The aim was to find the share of Ga replaced by Al for which the shear modulus of Ga2Au (antifluorite) equals 5.48 GPa to within 0.50 GPa. To this end, SevenNet-l3i5 calculations were run with SevenNet. The accessible settings are restricted to 0, 25, 62.5, 87.5 and 100 %, and no runs are possible at any other value.

A first calculation was made at 0 %, yielding 4.04 GPa. A value below the target was obtained in the first run, which used a setting at one end of the range. The search is therefore continued on the one remaining side, with 25 %. The result is 6.31 GPa. No setting is found that meets the tolerance. The results for the neighbouring settings 0 % and 25 % enclose the target of 5.48 GPa without reaching it closely enough. The best result, 6.31 GPa, is recorded for 25 %. Linear interpolation gives about 16 % as the point where the target would be met.